We want the in-plane stress of Si4Sn (I-4m2) at 2.446 GPa, within 0.300 GPa, and need the biaxial strain in the (001) plane that gets us there. Method: PBEsol, program: VASP 6.6.1. The available settings are limited to -2, -1, +1 and +2 %, and the answer must be sought among these.

Starting point −2 %, result −2.951 GPa.

+1 % is the next setting to try, since the current value is too low and more stretching needs more tensile stress. It comes out at 1.331 GPa.

Going by a linear estimate, about +1.8 %. The nearest setting is +2 %, giving 2.566 GPa.

Close enough to 2.446 GPa, so we're done.

To keep track, the runs just described are listed here in the order they were made.

| strain (%) | in-plane stress (GPa) |
|---|---|
| −2 | −2.951 |
| 1 | 1.331 |
| 2 | 2.566 |